For MnCr3Se4 (P2/m), the strain along [100] under uniaxial stress giving a volume per atom of 16.607 Å³ within 0.007 Å³ is sought by calculation (PBEsol, GPAW). Only the following settings are open for runs: 0, +1.2, +2.4 and +3.6 %.

Run 1, at 0 %, gives 16.461 Å³.

So far the value is too low. The next run uses +2.4 %, chosen because stretching a crystal usually gives it more volume. It gives 16.553 Å³.

From a linear estimate through the last two points, the target lies at about +3.8 %. The nearest setting available is +3.6 %, which gives 16.605 Å³.

That meets the target 16.607 Å³ within tolerance. Search stopped after three runs.